The question for GeO2 (P3_121) is which share of Ge replaced by Ti puts its density at 4.0 g/cm³, allowing 0.1 g/cm³ either way. We find out with MACE-MPA-0 calculations in MACE 0.3.16. Calculations were possible only at 0, 33.3, 66.7 and 100 %.

The first run, at 100 %, gives 2.2 g/cm³. Because the starting setting was already at the edge of the range, a result that is too low leaves the search with only one direction to move in. Trying 33.3 % next gives 3.3 g/cm³.

The step helped but fell short, so we push on to 0 %. The result is 4.0 g/cm³. Since the result now agrees with the target within the tolerance, no further runs are needed.